Finding the biaxial strain in the (0001) plane at which FeCoNi2 (R-3m) reaches a target density

Calculations with PBEsol in VASP were used to determine the biaxial strain in the (0001) plane at which FeCoNi2 (R-3m) attains a density of 9.207 g/cm³, within 0.010 g/cm³. Within this study, runs can be made at -1.5, -1, -0.5 and 0 % and at no other setting.

The first run, at -1 %, gives 9.270 g/cm³. At this stage the result was too high. It is known that stretching a crystal usually lowers its density, so 0 % was chosen next, giving 9.130 g/cm³. Linear estimation from the last two results places the target near -0.55 %, so we ran -0.5 %, which yields 9.200 g/cm³. This lies within the tolerance, and the search for 9.207 g/cm³ ended after three runs.